## Screening of films with (111) faces for a set surface energy

The aim is to find, among 10 films with (111) faces, one with a surface energy of 0.872 J/m², within 0.100 J/m². Candidates are calculated one at a time with PBEsol in GPAW 26.7.0. Values of the mean nearest-neighbour distance from earlier calculations are collected below for all candidates.

```
candidate      crystal structure    film  mean nearest-neighbour distance (Å)
Li3As(111)            Cu3Au type   9.1 Å                                 2.69
La2MnGa6(111)              Fm-3m   5.1 Å                                 2.61
NbCo3(111)            Cu3Au type   6.2 Å                                 2.49
InAg3(111)            Cu3Au type   7.2 Å                                 2.90
Cu3Ag(111)            Cu3Au type   4.3 Å                                 2.54
LiAl3(111)            Cu3Au type   9.3 Å                                 2.81
Pt(111)                      fcc  18.1 Å                                 2.77
Rb2TiCl6(111)              Fm-3m  11.4 Å                                 2.58
Ru(111)                      fcc   8.7 Å                                 2.58
Fe(111)                      bcc   8.9 Å                                 2.36
```

For films with (111) faces, earlier results indicate that the surface energy is mostly lower where the mean nearest-neighbour distance is larger, which informs the choice of candidate.

1. Starting with Ru(111), the surface energy comes out as 2.869 J/m².
2. InAg3(111) follows, as its mean nearest-neighbour distance of 2.90 Å is larger and the last result was too high. The result is 0.846 J/m².

That value lies within the tolerance, and the search among crystals ends here after two runs.